The goal is a minimum direct gap of 2.46 eV for Mg2SiGeO6 (Cm), with a tolerance of 0.01 eV, and the setting we vary is the strain along [001] under uniaxial stress. Each run is an HSE06@PBE calculation in GPAW. Just so it's clear, the relaxation of the structures was done earlier, with r2SCAN. We can only run the calculation at a fixed set of settings, namely -1.5, -0.75, 0, +0.75 and +1.5 %.

At +0.75 %, the first calculation comes out at 2.55 eV. That's too high, but one run doesn't tell us which way to go, so we try 0 % next. It gives 2.51 eV. Using a straight line through the two latest runs, we'd expect the target at about -0.94 %. We run the nearest setting, -0.75 %, and get 2.49 eV. A linear estimate from the last two points puts the target near -1.88 %. So we go to -1.5 %, the closest available setting, and get 2.46 eV. That meets the target of 2.46 eV within the tolerance. The search took four runs in total.

To keep track, the table below lists every run so far in the order it was carried out.

```
strain (%),minimum direct gap (eV)
0.75,2.55
0,2.51
-0.75,2.49
-1.5,2.46
```